Calculations with PBEsol in the unnamed code were used to determine the strain along [010] under uniaxial stress at which ThTi2O6 (C2/c) attains an effective electron mass of 2.80 mₑ, within 0.01 mₑ. Within this study, runs can be made at -1, -0.5, 0, +0.5 and +1 % and at no other setting.

Our initial setting of 0 % gives 2.74 mₑ.
Being too low, the result alone does not indicate the way to go, so we tried +1 % next and obtained 2.86 mₑ.
A straight line through the last two runs reaches the target at about +0.50 %. The nearest available setting, +0.5 %, gives 2.80 mₑ.
This lies within the tolerance, and the search for 2.80 mₑ ended after three runs.